# Selecting from crystals that contain scandium by minimum direct gap

Our task is to find, among 13 crystals that contain scandium, a crystal whose minimum direct gap is 3.111 eV, within 0.100 eV. Each candidate is calculated in turn with vdW-DF-cx, using SIESTA. Earlier calculations have already provided the formation energy for all candidates. They are collected in the following table.

```
candidate      structure  formation energy (eV/atom)
ScAlIn2N4           Cmmm                     −0.8530
ScAlN2              R-3m                     −1.9647
ScPdP       half-Heusler                     −1.0693
Sc2Br3F3              R3                     −3.1584
ScGe2SbTe5          P3m1                     −0.4403
YScO3                R32                     −3.7919
Sc2Ge2S5           P-3m1                     −1.3746
Sc2H2C             I-4m2                     −0.2992
ScAlIn2N4            R3m                     −0.9109
Sc2GaInS6             R3                     −1.4790
La2ScAlO6            R-3                     −3.7847
LuScSi2O7             C2                     −3.2905
Sc3GaN4            P-6m2                     −1.7893
```

Among crystals that contain scandium, a higher formation energy has mostly gone together with a smaller minimum direct gap in earlier results, and this guides our choice.

Starting with ScAlIn2N4 (Cmmm), we obtain 0.917 eV. Too low, then, and so the next candidate should have a lower formation energy. We take Sc2Br3F3 (−3.1584 eV/atom) and find 3.158 eV. This value is within the tolerance, so this crystal is the one we wanted.